Finding the pressure that gives SiGeO4 (P6_3) a target density

This search looks for the pressure that brings the density of SiGeO4 (P6_3) to 2.84 g/cm³, to within 0.04 g/cm³, using WC calculations in GPAW. Runs are available only at the following settings: 0, 3, 6, 9 and 12 GPa.

The first run, at 0 GPa, gives 2.72 g/cm³.

It is known that pressure raises the density. As the value so far is too low, 3 GPa is the appropriate next setting. It yields 2.91 g/cm³. Between 0 GPa and 3 GPa the result passes the target of 2.84 g/cm³, but both values stay outside the tolerance and no further setting is available. The best result is 2.91 g/cm³, at 3 GPa. A straight line through the two results reaches the target at about 1.9 GPa.